Sheets that contain indium screened by band gap

The task is to find, among 10 sheets that contain indium, one with a band gap of 1.9 eV, within 0.1 eV. Candidates are calculated one after another with LDA in CP2K. Earlier calculations provide the mean nearest-neighbour distance of all candidates, listed here.

```
candidate            form  mean nearest-neighbour distance (Å)
ZnIn2S4          2 layers                                 2.41
GaIn3Te4     single layer                                 2.70
GaInSb2Te6   single layer                                 2.85
InSb         single layer                                 2.94
InSbSe3          2 layers                                 2.74
InTe             3 layers                                 2.78
In4TeSeS2    single layer                                 2.56
GaIn3S4      single layer                                 2.43
InBr3        single layer                                 2.67
Ga2InSb3Te9  single layer                                 2.88
```

Among sheets that contain indium, a larger mean nearest-neighbour distance has mostly gone with a smaller band gap in earlier results. This guides which candidate to try next.

The search begins with In4TeSeS2, for which the band gap is 1.3 eV.

Because the last result is too low, the next choice is GaIn3S4, a crystal with a smaller mean nearest-neighbour distance (2.43 Å). It gives 1.9 eV.

This crystal therefore meets the target of 1.9 eV, and the search is complete.